Which biaxial strain in the (001) plane gives SnSiO4 (Cmmm) a band gap of 4.240 eV, within 0.010 eV? Calculations with G0W0@PBE, carried out in VASP 6.6.1, settle this. The crystal structures were relaxed beforehand with PBEsol. No settings other than -0.5, 0, +0.5 and +1 % can be run.

The initial run is made at 0 % and gives 4.138 eV.

The target lies above this value. A second run at +0.5 % is needed to see which way the value moves. It returns 4.040 eV.

Drawing a straight line through the two latest points places the target near -0.52 %. The run is made at -0.5 %, the nearest available setting, and gives 4.239 eV.

This lies within the tolerance of the target, and the search ends.